We search 10 crystals that contain zinc for a volume per atom of 29.3 Å³, within 0.8 Å³. The calculations use PBE in the unnamed plane-wave code. One candidate is done at a time. For each candidate the mean atomic mass is available in advance:

```
candidate           mean atomic mass (u)
Mg2Zn3O5 (I4/mmm)                     32
ZnO (Pmmn)                            41
Zn2CdO3 (P3m1)                        49
ZnTe (zinc blende)                    96
Zn6O (R-3m)                           58
Zn3SeS2 (P3m1)                        57
ZnO (NiAs type)                       41
ZrZn4N (P6/mmm)                       61
ZnS (Cmmm)                            49
Zn5O2 (P-3m1)                         51
```

The choice rests on earlier results for crystals that contain zinc. In these, the mean atomic mass and the volume per atom mostly rise together.

The first candidate is Mg2Zn3O5. Its volume per atom comes out at 10.0 Å³. The value falls short. The choice moves to a higher mean atomic mass: ZnTe, at 96 u. It gives 29.5 Å³. This crystal matches the target 29.3 Å³. The search stops after two runs.